Among 10 crystals of space group R-3m, I wanted one with an elastic constant C33 of 52.93 GPa, to within 10.00 GPa. The elastic constant C33 was calculated with PET-OMAD-S in UPET 0.3.1 for one candidate at a time. The table below gives the volume per atom of each candidate, taken from earlier calculations.

| candidate | volume per atom (Å³) |
|---|---|
| Mg3ZnSi2O8 | 9.5 |
| CsScSe2 | 28.0 |
| CsYSe2 | 31.1 |
| CdCN2 | 13.1 |
| CsLaSe2 | 35.0 |
| Ta2SiC | 13.7 |
| Sc4In3N7 | 11.7 |
| YTlS2 | 25.0 |
| SnPbTe2 | 32.2 |
| NaPt2S3 | 20.2 |

The choice follows a trend seen earlier among crystals of space group R-3m, where a larger volume per atom mostly goes with a lower elastic constant C33.

The first candidate is CsYSe2, and its elastic constant C33 comes out as 74.29 GPa.

Above the target, so I went to a larger volume per atom. SnPbTe2 (32.2 Å³) gives 52.21 GPa.

That matches the target of 52.93 GPa within the tolerance, so this crystal is the one, found after two runs.